Screening crystals that contain tantalum for a prescribed effective electron mass

Which of the 8 crystals that contain tantalum has an effective electron mass of 1.351 mₑ? A result within 0.060 mₑ is accepted, and the effective electron mass is obtained for each candidate separately from r2SCAN calculations in VASP. The table below lists the band gap of the candidates, taken from earlier calculations.

```
candidate              band gap (eV)
LaTaSn2O6 (R-3)                2.863
TaNb3Al4O16 (Immm)             1.930
Na3TaO8 (I-42m)                3.401
TaIrSi (half-Heusler)          1.022
Mg2ScTaO6 (P4/mmm)             1.735
LiTaO3 (C2/m)                  4.681
Ca2TaN3 (C2/m)                 1.234
LuTa2InO8 (P2)                 4.190
```

For crystals that contain tantalum, earlier results indicate that the effective electron mass is mostly larger where the band gap is larger. This trend is used in choosing the next candidate.

1. The search is begun with LaTaSn2O6, for which 0.499 mₑ is obtained.
2. The value lies below the target. A candidate with a larger band gap is therefore needed, and LiTaO3, with 4.681 eV, is calculated, giving 1.317 mₑ.

This result is within the tolerance of the target, so the search among the crystals is complete.